Zr2HfO6 (I4/mmm): pressure required for a given band gap

The question was at which pressure the band gap of Zr2HfO6 (I4/mmm) would be 6.350 eV, with a tolerance of 0.008 eV. It was answered by runs with GLLB-SC in GPAW 26.7.0. Before these calculations, all structures had been relaxed using PBE. At no setting other than 0, 1.5, 3 and 6 GPa was a run possible.

The run at 0 GPa came first and gave 6.288 eV. The value from the first run was too low, and that run had already used a setting at the limit of the range. This left settings on one side only. The run with 1.5 GPa gave 6.310 eV. A straight line through the last two runs reached the target at about 4.2 GPa. The nearest available setting, 3 GPa, gave 6.331 eV. Since the previous step had not gone far enough, the next run went on to 6 GPa. It gave 6.370 eV. No setting met the tolerance. The target of 6.350 eV fell between the results for the neighbouring settings 3 GPa and 6 GPa, yet both missed it. 3 GPa came closest, at 6.331 eV. Linear interpolation between the two placed the target at about 4.5 GPa.